**Choice of biaxial strain in the (0001) plane for a target density of states near the Fermi level of BaVSe3 (P6_3/mmc)**

For BaVSe3 (P6_3/mmc), the biaxial strain in the (0001) plane giving a density of states near the Fermi level of 0.84 states/eV per atom (within 0.01 states/eV per atom) is determined by PBE calculations in VASP 6.6.1. Runs can be made at -3, -1.5, 0, +1.5 and +3 % and at no other settings.

A first run at 0 % gives 0.74 states/eV per atom.

This lies below the target. To find the direction, a second run is made at -1.5 %, which gives 0.67 states/eV per atom.

A straight line through the two latest results meets the target near +2.1 %, so +1.5 % is run next. It gives 0.79 states/eV per atom.

A straight line through the last two runs reaches the target at about +2.7 %. The nearest available setting, +3 %, gives 0.84 states/eV per atom.

The result meets the target of 0.84 states/eV per atom within tolerance, so the search stops here, after four runs.